Among 9 crystals that contain lanthanum, one is sought whose volume per atom equals 14.8 Å³ to within 0.6 Å³. Calculations with LDA in VASP are made for a single candidate at a time. The mean atomic mass is already known for every candidate and is listed below.

| candidate | mean atomic mass (u) |
|---|---|
| LiLaSn2O6 (Pmm2) | 48 |
| La2YAlO6 (R-3) | 49 |
| La2Se3 (P-3m1) | 103 |
| LaYH6O6 (P-6) | 24 |
| La3YSe4 (Pm-3m) | 103 |
| La3Y (Cu3Au type) | 126 |
| LaS (rock salt) | 85 |
| LaIn2 (P6_3/mmc) | 123 |
| LaRh2Ge2 (I4/mmm) | 98 |

The choice is guided by earlier results for crystals that contain lanthanum, in which a higher mean atomic mass usually accompanies a larger volume per atom.

The first candidate is La3Y, whose volume per atom comes out at 31.8 Å³.

This is too high, so a crystal with a lower mean atomic mass comes next: La2YAlO6, whose mean atomic mass is 49 u. It gives 12.6 Å³.

This is too low, so a crystal with a higher mean atomic mass comes next: LaS, whose mean atomic mass is 85 u. It gives 24.0 Å³.

The search ends without a match. Judging by the results so far and the rule used to guide the search, the sought crystal should have a mean atomic mass between 49 u and 85 u, yet none of the untried candidates falls within that range. The closest result was that of La2YAlO6, at 12.6 Å³.